Using LDA in VASP 6.6.1, we calculate the density of states near the Fermi level of 12 crystals of space group Pm one at a time until one reaches 0.83 states/eV per atom, within 0.01 states/eV per atom. Before these calculations, the structures were relaxed with PBE+D3(BJ), which is not the method used for the values themselves. Each candidate's mean atomic mass is known already. These values are listed below.

| candidate | mean atomic mass (u) |
|---|---|
| GaAgSeS | 72.2 |
| ZrVSe2S2 | 60.7 |
| GaAsSe2S2 | 61.1 |
| TaPtSeS3 | 91.9 |
| TaPtAs2I2 | 129.9 |
| VAlTe2Se2 | 81.8 |
| TaPtAs2Br2 | 114.3 |
| Nb2SeS3 | 60.2 |
| ZrVAs2Cl2 | 60.5 |
| ZrSnSe2S2 | 72.0 |
| ReMoS4 | 68.4 |
| SiSnTe2S2 | 77.7 |

To decide which candidate to try, we rely on earlier results for crystals of space group Pm, in which those with a higher mean atomic mass mostly have a lower density of states near the Fermi level.

The first candidate is ZrVSe2S2, whose density of states near the Fermi level comes out at 0.62 states/eV per atom.

That is too low, so the next candidate should have a lower mean atomic mass: Nb2SeS3, with 60.2 u, which gives 0.83 states/eV per atom.

This crystal satisfies the target of 0.83 states/eV per atom, which ends the search.